## Searching crystals that contain iron for one with the wanted longitudinal speed of sound

Here is how I searched 13 crystals that contain iron for a longitudinal speed of sound of 6.071 km/s, to within 0.080 km/s. Each candidate was calculated separately with SevenNet-0 in SevenNet. I already had the mean atomic mass for all of them:

<table>
<tr><th>candidate</th><th>mean atomic mass (u)</th></tr>
<tr><td>Fe3Co3Pb2C2 (Pmmm)</td><td>78</td></tr>
<tr><td>MnFe6 (C2/m)</td><td>56</td></tr>
<tr><td>FeCo2Pb (Heusler)</td><td>95</td></tr>
<tr><td>Fe7CoPt8 (Cmmm)</td><td>126</td></tr>
<tr><td>ZrFeO3 (R3c)</td><td>39</td></tr>
<tr><td>Fe2NiPt (Cmmm)</td><td>91</td></tr>
<tr><td>Al2Fe5 (R-3m)</td><td>48</td></tr>
<tr><td>MnFe2Ni9 (P-3m1)</td><td>58</td></tr>
<tr><td>FeNi6Pt (P4/mmm)</td><td>75</td></tr>
<tr><td>ZnAl3FeNi3 (P4mm)</td><td>47</td></tr>
<tr><td>Ti2GaFeCo2 (Cmcm)</td><td>57</td></tr>
<tr><td>Fe3Ni4 (C2/m)</td><td>57</td></tr>
<tr><td>Ti4V4Mn4Fe3Co (I4mm)</td><td>53</td></tr>
</table>

Earlier results for crystals that contain iron show that those with a higher mean atomic mass mostly have a lower longitudinal speed of sound, so I used that to guide my choice.

1. The first candidate was Fe2NiPt. Its longitudinal speed of sound is 3.960 km/s.
2. As the last result was too low, the search moved to a lower mean atomic mass and took ZrFeO3 (39 u), giving 6.098 km/s.

So this one fits, and I did not need to look further.